This search covers 8 crystals of space group I-42m that contain sulfur. The aim is a band gap of 1.47 eV, within 0.06 eV, calculated with HSE06 in VASP 6.6.1, one crystal after another. The structures come from an earlier relaxation with r2SCAN, a different method from the one used here. The mean atomic mass is already known for every candidate:

| candidate | mean atomic mass (u) |
|---|---|
| Cu2HgGeS4 | 66.07 |
| Al2CuAgS4 | 44.20 |
| InCd2CuS4 | 66.43 |
| GaInAg2S4 | 66.07 |
| Cu2HgSiS4 | 60.50 |
| Cu2HgSnS4 | 71.83 |
| Zn2AlAgS4 | 49.23 |
| BeAg2GeS4 | 53.20 |

Within crystals of space group I-42m that contain sulfur, earlier results show that a higher mean atomic mass mostly means a smaller band gap. The search relies on this rule for these crystals only.

1. First candidate: GaInAg2S4. Its band gap comes out at 1.56 eV.
2. The result lies above the target. Next is InCd2CuS4, whose mean atomic mass is higher (66.43 u), and it yields 1.48 eV.

Target reached: InCd2CuS4 gives 1.48 eV, after two runs.